Among 12 crystals that contain magnesium, one is sought whose formation energy lies within 0.07 eV/atom of −0.84 eV/atom. Candidates are calculated one after the other, using revPBE+D3 in SIESTA. For each candidate, the mean nearest-neighbour distance is known from earlier calculations. The values follow.

| candidate | structure | mean nearest-neighbour distance (Å) |
|---|---|---|
| MgSiO3 | R32 | 1.86 |
| MgZnSi2O6 | R3 | 1.85 |
| Mg2CdHgI8 | Pm | 2.79 |
| Mg6Te2SeS3 | P31m | 2.52 |
| MgCdI4 | P2_1/m | 2.79 |
| MgHg2Te2Se | P3m1 | 2.70 |
| MgCd2Te2Se | P3m1 | 2.70 |
| MgZn2Te2Se | P3m1 | 2.61 |
| MgHgI4 | P2_1/m | 2.79 |
| Mg6ZnCdO8 | Cmmm | 2.11 |
| Mg6ZnCdS8 | Cmmm | 2.60 |
| Mg3Cd4HgSe8 | Pm | 2.59 |

Within crystals that contain magnesium, the formation energy is mostly higher where the mean nearest-neighbour distance is larger. Earlier results show this trend. It guides which candidate comes next.

The first run is for MgZnSi2O6. Its formation energy is −2.36 eV/atom.

The result is below the target. The next candidate should have a larger mean nearest-neighbour distance. Mg3Cd4HgSe8, at 2.59 Å, gives −0.81 eV/atom.

This crystal is the one sought. The search ends.